Search among films with (11-20) faces for a target surface energy

This search looked among 15 films with (11-20) faces for one with a surface energy of 1.9 J/m², within 0.1 J/m², calculating one candidate after another with PBE in VASP 6.6.1.

The candidates, with their mean nearest-neighbour distance from earlier calculations, were as follows.

```
candidate,crystal structure,film,mean nearest-neighbour distance (Å)
LiCoO2(11-20),P6_3mc,4.3 Å,1.84
Na3Ag2Cl5(11-20),R-3m,4.0 Å,2.62
TaWCO(11-20),P3m1,9.1 Å,1.98
Zn2CdTe3(11-20),P3m1,4.5 Å,2.63
LaYO3(11-20),P3m1,7.6 Å,2.22
In3NiAg(11-20),P3m1,7.0 Å,2.72
CdMoSnO6(11-20),P312,8.0 Å,1.93
ZnCd3HgTe5(11-20),R3m,9.2 Å,2.77
AlGaIn2Sb4(11-20),R3m,9.1 Å,2.75
NbVN2(11-20),P3m1,6.2 Å,1.90
ZnCd2Te3(11-20),P3m1,6.9 Å,2.73
CsKBr2(11-20),R-3m,7.4 Å,3.38
SrIn2SbP(11-20),P6_3mc,4.4 Å,2.71
InCuO2(11-20),R-3m,6.7 Å,1.92
Hg2PBr(11-20),R3m,4.3 Å,2.49
```

Earlier results for films with (11-20) faces showed that those with a larger mean nearest-neighbour distance mostly had a lower surface energy. This guided the choice of candidates.

The first candidate was ZnCd2Te3(11-20), with a surface energy of 0.2 J/m².

Since the value fell short of the target, LiCoO2(11-20), with its smaller mean nearest-neighbour distance of 1.84 Å, was taken next, giving 1.9 J/m².

This was the crystal that was sought, and the search stopped after two runs.